Using GPAW with PBEsol, I searched for the biaxial strain in the (110) plane at which the volume per atom of BN (zinc blende) comes to 5.55 Å³, within 0.01 Å³. Calculations were possible at -3, -2, -1 and 0 %, and at no other settings.

First run at 0 %: 5.85 Å³. Stretching a crystal usually gives it more volume. Given that the value is too high, -2 % is the sensible next setting, and it gives 5.65 Å³.

Drawing a straight line through the last two results puts the target near -3.0 %. I ran the nearest setting, -3 %, and got 5.55 Å³. Close enough to the target of 5.55 Å³. Done after three runs.